## Screening crystals that contain selenium for a target band gap

Which of 10 crystals that contain selenium has a band gap of 0.60 eV, within 0.08 eV? We calculate the band gap one candidate at a time with PBEsol in VASP. Earlier calculations provide the following formation energies for the candidates.

| candidate | structure | formation energy (eV/atom) |
|---|---|---|
| SrSe | rock salt | -2.071 |
| In4Cu4Te3SeS4 | P1 | -0.342 |
| Zn3HgSeS3 | Pm | -0.594 |
| Zn4In2CuAgSe8 | Amm2 | -0.515 |
| K8Te3Se | Pm-3m | -1.014 |
| CdPbTeSe | R3m | -0.394 |
| LaTaSe2O2 | R-3m | -1.687 |
| InSe | rock salt | -0.441 |
| PdSeS | P2_13 | -0.281 |
| ZnCd3Se4 | Pm | -0.572 |

Since earlier results for crystals that contain selenium mostly pair a higher formation energy with a smaller band gap, we choose candidates accordingly.

We start with InSe, which gives 0.00 eV.

Since the value falls short, we try K8Te3Se, whose formation energy is lower at -1.014 eV/atom. It gives 2.05 eV.

Fitting a straight line to the last two results gives a formation energy near -0.609 eV/atom. Running Zn3HgSeS3, at -0.594 eV/atom, yields 0.61 eV.

With this result the crystal meets the target of 0.60 eV, and we stop after three runs.